We want the biaxial strain in the (0001) plane at which the elastic constant C33 of GaBSbP (P3m1) reaches 226.7 GPa, within 2.0 GPa, and we find it with PBEsol calculations in Quantum ESPRESSO. Here the calculations cover 0, +1.5, +3 and +4.5 % and no other settings.

At 0 %, our first calculation gives 236.6 GPa. Starting at an end of the range, we get a value that is too high. That leaves one direction to search in. +3 % comes next and gives 214.2 GPa.

A straight line through our last two results says about +1.3 %. We pick +1.5 %, the setting nearest to it, and get 226.0 GPa. That is within the tolerance, so we stop here after three runs.